We look for the biaxial strain in the (0001) plane that brings the mean nearest-neighbour distance of In5Sb2As2P (R3m) to 2.694 Å, allowing a deviation of 0.001 Å. Each run uses PBE in VASP. We are restricted to runs at -1, 0, +1 and +2 %.

The first run, at 0 %, gives 2.703 Å. The value so far is too high. Since stretching a crystal usually moves its atoms apart, the next setting to try is -1 %, which gives 2.694 Å. This is within the tolerance of the target, so the search ends here.